Which of 12 films with (010) faces has an electron affinity of 3.95 eV, within 0.20 eV? To answer this, the electron affinity is calculated candidate by candidate at the PBEsol level using Quantum ESPRESSO 7.5.

The table below gives the band gap of each candidate, taken from previous calculations.

| candidate | crystal structure | film | band gap (eV) |
|---|---|---|---|
| Si3Ge4C(010) | Cm | 3.8 Å | 0.48 |
| SrCa3O4(010) | C2/m | 8.6 Å | 1.97 |
| Na3In2CoO6(010) | C2/m | 9.4 Å | 0.44 |
| CdHg2Te3(010) | Imm2 | 6.9 Å | 1.00 |
| Al2Ga3AsP4(010) | Cm | 3.9 Å | 1.85 |
| LaYSc2O6(010) | Cm | 5.2 Å | 2.83 |
| Al2GaP3(010) | Imm2 | 5.8 Å | 0.45 |
| HfSnO4(010) | Cmmm | 13.6 Å | 1.80 |
| BaH2(010) | Pnma | 8.2 Å | 2.48 |
| Si2GeN4(010) | P2_1/m | 4.5 Å | 0.72 |
| NaHO(010) | P2_1/m | 6.7 Å | 2.70 |
| SrSO3(010) | P2_1/m | 5.3 Å | 4.32 |

The choice of candidates is guided by the observation, from earlier results for films with (010) faces, that a larger band gap tends to coincide with a smaller electron affinity. The search starts with Si2GeN4(010), yielding 5.24 eV. As this exceeds the target, a crystal with a larger band gap is chosen next: HfSnO4(010), with 1.80 eV, which gives 5.57 eV. For HfSnO4(010), the value departed from the target rather than approaching it, which shows that the band gap is not the sole factor. Further candidates are considered. Since the result lies above the target, the next candidate should have a larger band gap. The choice is LaYSc2O6(010) (2.83 eV), giving 1.55 eV. The last two results, joined by a straight line, point to a band gap of about 2.22 eV. Among the candidates left, SrCa3O4(010) is nearest, with 1.97 eV, and gives 1.45 eV. The calculation for SrCa3O4(010) runs against the rule of thumb, moving away from the target, so the band gap cannot be the only guide. We continue with the remaining candidates. With the value too low, a smaller band gap is sought, and Al2Ga3AsP4(010) (1.85 eV) is selected. It returns 3.83 eV. This crystal thus satisfies the target, and the search ends after five runs in total.